Searching crystals of four elements for a target band gap

We search 15 crystals of four elements for a band gap of 4.84 eV, within 0.20 eV, calculating one candidate at a time with mBJ in VASP 6.6.1. The structures we start from come out of an earlier relaxation with PBEsol, not with the method used here. The table gives the mean atomic mass of each candidate, which we know from the start:

```
candidate          mean atomic mass (u)
MgZnSn2Se4 (Pm)                      80
ZnAlInSe4 (I-4)                      75
LaLuSi2O7 (C2)                       44
YScAl2O6 (R3)                        28
Li2LaBiS4 (C2/m)                     61
AlGaInSb3 (P3m1)                     96
Sr2HfTiO6 (I4/m)                     50
MgCdSn2O4 (Pm)                       55
Mg3Zn2HgO6 (C2)                      42
LuCuBiI (P3m1)                      144
AlGa3In2As6 (Cm)                     76
K2NaBiF6 (P4/mmm)                    42
NaLiBi2Se4 (P4mm)                    95
MgZn2Cd3O6 (Cm)                      49
CaZrAl2O6 (R32)                      28
```

Among crystals of four elements, a higher mean atomic mass mostly goes with a smaller band gap, judging by earlier results. That guides our choice here.

We try ZnAlInSe4 first and find 2.45 eV.

That lands too low. We choose YScAl2O6, which has a lower mean atomic mass of 28 u, and get 5.92 eV.

That lands too high. We choose LaLuSi2O7, which has a higher mean atomic mass of 44 u, and get 5.03 eV.

That matches what we want, so this crystal is our answer.